This entry finds the biaxial strain in the (0001) plane at which the birefringence of KAlSiO4 (P6_3) reaches 0.0029, within 0.0007. Calculations with PBEsol in VASP supply each value. Runs are possible at -2, -1, 0, +1 and +2 % only.

At 0 %, the first calculation gives -0.0041.

The value is too low, and a single run gives no direction, so the next run uses -2 %. It yields 0.0025.

This result is close enough to 0.0029, and the search ends after two runs.